Aim: among 9 crystals that contain oxygen, find one with an effective electron mass of 0.32 mₑ (tolerance 0.04 mₑ). Each candidate is calculated in turn with PBE+U, using SIESTA. Geometries: taken from a prior relaxation with r2SCAN. Band gap for each candidate, from earlier calculations:

| candidate | band gap (eV) |
|---|---|
| BaCaCu4O4 (I-4m2) | 1.763 |
| SrTiAl2O6 (I-42m) | 1.700 |
| KScSn2O6 (Pmm2) | 1.658 |
| Ba3Ti2SnO9 (Amm2) | 2.267 |
| SrHfAl2O6 (I-42m) | 3.295 |
| BaCu2O2 (I4_1/amd) | 1.762 |
| Ba2SrTi3O9 (Cmmm) | 2.203 |
| ZrTi2GeO8 (Pm) | 3.443 |
| Ba3HfTi2O9 (Amm2) | 2.865 |

Guide for the search: among crystals that contain oxygen, the band gap and the effective electron mass have mostly risen together in earlier results, a larger band gap going with a larger effective electron mass. Run 1: Ba3Ti2SnO9, with an effective electron mass of 0.89 mₑ. Result above target. Next candidate KScSn2O6, whose band gap of 1.658 eV is smaller. It gives 0.30 mₑ. This is the crystal sought (target 0.32 mₑ). Search stopped after two runs.